**Band gap among crystals that contain selenium**

We looked for a crystal among 12 crystals that contain selenium whose band gap is 1.98 eV, with a tolerance of 0.04 eV. Each candidate was calculated in turn with mBJ in VASP. The structures we used were relaxed beforehand with a different method, PBE+D3(BJ). The known mean atomic mass values of the candidates are these:

```
candidate          mean atomic mass (u)
GeSn3Se8 (P-3m1)                  88.38
P2Se3 (Pnma)                      59.77
W2MoSe3S3 (Cm)                    88.52
W3MoSe6S2 (Pm)                    98.78
Sn3Se2S4 (Cm)                     71.37
In2TeSe (R3m)                    109.05
WMoSe4 (P-6m2)                    99.28
HfPtSe4 (P2/m)                   114.91
Al2SeS (P6_3mc)                   41.25
SnSe2 (CdI2 type)                 92.22
ZrHf3Se8 (P2/m)                  104.87
Mo4SeS7 (Pm)                      57.27
```

Previous results for crystals that contain selenium suggest that the mean atomic mass and the band gap tend to move in opposite directions: a higher mean atomic mass mostly means a smaller band gap. We let this guide our choice.

1. We started with In2TeSe, which gives 0.74 eV.
2. This is lower than we want, so we went to Al2SeS, whose mean atomic mass of 41.25 u is lower. We get 1.98 eV.

So this is the crystal we were looking for.